## A search for a given Fermi velocity among crystals that contain ruthenium

Which of 14 crystals that contain ruthenium has a Fermi velocity of 4.7 ×10⁵ m/s, within 0.1 ×10⁵ m/s? The Fermi velocity is calculated with vdW-DF-cx in SIESTA, one candidate at a time. Earlier calculations give the mean nearest-neighbour distance of each candidate, listed in the table below.

```
candidate     structure  mean nearest-neighbour distance (Å)
AlRu          NiAs type                               2.5648
RuMo          CsCl type                               2.6777
PdRuO2             R-3m                               2.0279
RuMo            WC type                               2.7188
NiRu3              Immm                               2.4484
CoRuSi     half-Heusler                               2.3700
PtRu             P4/mmm                               2.7089
V2MnRu           P4/mmm                               2.5012
CoRu          CsCl type                               2.5077
Al2NiRu          P4/mmm                               2.5458
HfRu          CsCl type                               2.7868
FeRu          CsCl type                               2.5376
RuMo              P-3m1                               2.6707
TaRuWMo           F-43m                               2.7264
```

In earlier results for crystals that contain ruthenium, crystals with a larger mean nearest-neighbour distance mostly show a higher Fermi velocity. That is the rule used here to select candidates.

The first candidate is RuMo (WC type), with a Fermi velocity of 5.1 ×10⁵ m/s.

That is too high, so the next candidate should have a smaller mean nearest-neighbour distance: RuMo (P-3m1), with 2.6707 Å. It gives 4.4 ×10⁵ m/s.

Taking a straight line through the last two points, the target falls at a mean nearest-neighbour distance of about 2.6913 Å. Nearest among the rest is RuMo (CsCl type) at 2.6777 Å, giving 3.3 ×10⁵ m/s.

Against the rule of thumb, RuMo (CsCl type) takes the result further from the target. Clearly mean nearest-neighbour distance is not the only factor, and the search continues. Since the result is too low, we pick a crystal with a larger mean nearest-neighbour distance, namely PtRu (2.7089 Å), and get 4.7 ×10⁵ m/s.

Since the result lies within the tolerance, the search is over and this crystal is the one sought.